For TaNbN2 (P-6), we look for the share of Nb replaced by V that gives a mean nearest-neighbour distance of 2.089 Å (within 0.002 Å). Calculations with PET-OMat-S in UPET will tell us. Runs are possible at 0, 33.3, 66.7 and 100 %, and at no other setting.

Our starting point is 33.3 %. There the value is 2.074 Å.

Too low. We need a second point to see which way the value moves. At 100 % it is 2.047 Å.

That moved us away from the target. We turn around and try 0 %. The result is 2.088 Å.

This is close enough to the target of 2.089 Å. We stop here.

For reference, the next table repeats each run from the text above, in the sequence in which the runs were carried out.

\begin{tabular}{lr}
\hline
share replaced (\%) & mean nearest-neighbour distance (Å) \\
\hline
33.3 & 2.074 \\
100 & 2.047 \\
0 & 2.088 \\
\hline
\end{tabular}